Calculations with SCAN in VASP are used, one candidate at a time, to find which of 10 crystals that contain aluminium has an effective electron mass of 0.6 mₑ to within 0.1 mₑ. The table below lists the band gap of each candidate, taken from earlier calculations.

```
candidate	structure	band gap (eV)
Al4SbAs3	P-43m	1.007
Sc2AlBiO6	R3	3.182
LaTiAlSnO6	F-43m	2.290
Al2InSb3	I-4m2	1.018
AlPS4	I-4	2.808
ScAl2GaN4	P4/mmm	1.221
LuTa2AlO8	P2	4.182
AlIn2SbP2	Imm2	0.580
CaZrAl2O6	P4/mmm	2.161
La2YAlO6	P3m1	3.225
```

Earlier results for crystals that contain aluminium show that those with a larger band gap mostly have a larger effective electron mass. This guides the choice among the candidates.

A first calculation for AlPS4 yields 0.8 mₑ. Too high a result points to a smaller band gap, and LaTiAlSnO6, at 2.290 eV, is calculated next, yielding 1.5 mₑ. Against the rule of thumb, LaTiAlSnO6 lands further from the target, which shows that band gap alone does not decide the outcome. The search goes on. Next comes Al4SbAs3, chosen for its smaller band gap of 1.007 eV because the last result was too high, and it yields 0.2 mₑ. According to a linear estimate from the last two results, the target lies at a band gap of about 1.402 eV. Among those left, ScAl2GaN4 is nearest (1.221 eV) and gives 0.3 mₑ. Too low a result points to a larger band gap, and CaZrAl2O6, at 2.161 eV, is calculated next, yielding 0.6 mₑ. Since the result is close enough to the target of 0.6 mₑ, this is the crystal sought, found after five runs.